### Screening crystals that contain calcium for a target elastic constant C13

This search targets an elastic constant C13 of 33.23 GPa, within 3.00 GPa, among 13 crystals that contain calcium. Each candidate is calculated separately with MACE-MPA-0 in MACE.

Earlier calculations give the mean nearest-neighbour distance of each candidate:

```
candidate	structure	mean nearest-neighbour distance (Å)
CaHgGeSe3	P-6	2.6542
Ca3BAsO3	P6_3/mmc	1.9676
Ca2Li2Mg2O5	P-3m1	2.1745
CaMg4Ta	P-6m2	2.8987
CaCdAsBr	P-6m2	2.7859
CaTiAl2O6	P4/mmm	1.9632
CaNiAuP2	I-4m2	2.5180
CaHgSeO	P3m1	2.4151
RbCa4AsO3	P-6m2	2.3998
BaCaO2	P-6m2	2.5736
Ca2ZrTiO6	P4/mmm	2.1438
CaSnO2	R3m	2.2043
SrCaRu2O6	P4/mmm	2.1332
```

For crystals that contain calcium, a lower elastic constant C13 has mostly been found together with a larger mean nearest-neighbour distance, and the selection relies on this.

1. Starting with CaCdAsBr, we obtain an elastic constant C13 of 13.55 GPa.
2. The value is too low. Next comes CaHgGeSe3, with a smaller mean nearest-neighbour distance of 2.6542 Å, giving 13.15 GPa.
3. CaHgGeSe3 departs from the rule of thumb, as its result lies further from the target. Factors beyond mean nearest-neighbour distance play a role. Since the value lies below the target, we choose CaNiAuP2, a crystal with a smaller mean nearest-neighbour distance (2.5180 Å). It returns 89.03 GPa.
4. A linear estimate from the last two results places the target near a mean nearest-neighbour distance of 2.6182 Å. The closest remaining candidate, BaCaO2 at 2.5736 Å, yields 34.72 GPa.

The search concludes with this crystal, which matches the target.